Calculations with PBEsol, carried out in VASP 6.6.1, are used to find the biaxial strain in the (11-20) plane at which BN (wurtzite) has an electronic permittivity of 4.624, to within 0.004. At settings other than -2, -1, 0, +1 and +2 %, no runs could be done.

At 0 %, the first calculation yields 4.644.

The value lies above the target. To establish the direction of change, a further run is made at -1 %, which yields 4.625.

This result is close enough to the target of 4.624, so the search stops here, after two runs in total.